At which strain along a shortest lattice vector under uniaxial stress does the electron affinity of BiIO (single layer) reach 4.43 eV? We allow a tolerance of 0.01 eV and find the answer with LAK calculations in VASP 6.6.1. These calculations did not relax the structures themselves. The structures had already been relaxed with LDA. To answer this, we work with a short list of settings: 0, +1, +2 and +3 %. No other settings can be used for the runs.

To start, we run the calculation at +2 %. It gives 4.37 eV. We are too low so far. A single run does not show which way to go, so a second run at 0 % is needed. It gives 4.25 eV. The last two runs define a straight line, and that line reaches the target near +3.0 %. The closest setting on offer is +3 %. It gives 4.43 eV. So the answer is +3 %, where the value is 4.43 eV. We reached the target of 4.43 eV in three runs.